Among 9 crystals that contain fluorine, I want the one whose formation energy comes to −0.6199 eV/atom within 0.0800 eV/atom. The formation energy is calculated with PET-MAD-S 1.6 in UPET 0.3.1, candidate by candidate.

For all candidates the mean atomic mass is known beforehand, as listed here:

```
candidate       structure  mean atomic mass (u)
BaMgF4             Cmc2_1                  39.6
BaSrZn2N2F2          P4mm                  52.7
HfNF                  P-1                  70.5
Ag2BrF               Pmmn                  78.7
Cs2AuF4            I4/mmm                  77.0
Sn2NClF4             Pmmm                  45.4
Ag5Br4F            I4/mmm                  87.8
Cs2CdPbF6           Fm-3m                  69.9
CsRb3Ag2Bi2F12      P-4m2                  62.5
```

My choice follows earlier results for crystals that contain fluorine, in which a higher mean atomic mass mostly came with a higher formation energy. I begin with Cs2AuF4 and get −2.1527 eV/atom. Too low. I switch to a higher mean atomic mass, choosing Ag5Br4F at 87.8 u: −0.6118 eV/atom. This is the crystal I was looking for, and the search ends after two runs.